## Finding a crystal with a given density among crystals of space group R3m that contain chlorine

The question here is which of 11 crystals of space group R3m that contain chlorine has a density of 2.729 g/cm³, within 0.070 g/cm³. The density is calculated with PBE in the unnamed code, one candidate at a time.

The table below gives the mean atomic mass of every candidate, which is known beforehand.

```
candidate     mean atomic mass (u)
Cs2InTlCl6                   79.77
Cs2PtBr3Cl3                  89.66
Rb2PtBr3Cl3                  79.12
NaHClF                       19.61
Cu3TeS3Cl                    56.23
CsKPtBr3Cl3                  79.24
NaLiBrCl                     36.32
CsRbPtBr3Cl3                 84.39
BaSrCa2N2Cl2                 50.50
CsTlPtBr3Cl3                 97.60
BaCaNCl                      56.72
```

The choice is guided by what earlier results show for crystals of space group R3m that contain chlorine: where the mean atomic mass is higher, the density is mostly higher as well.

The first candidate is BaSrCa2N2Cl2, whose density comes out at 3.755 g/cm³. The result lies above the target, so the search moves to a lower mean atomic mass. NaHClF, at 19.61 u, gives 1.707 g/cm³. A straight line through the two latest results meets the target at a mean atomic mass of about 35.02 u, so the next candidate is NaLiBrCl, at 36.32 u. It yields 2.734 g/cm³. This is the crystal we were looking for, and the search ends here.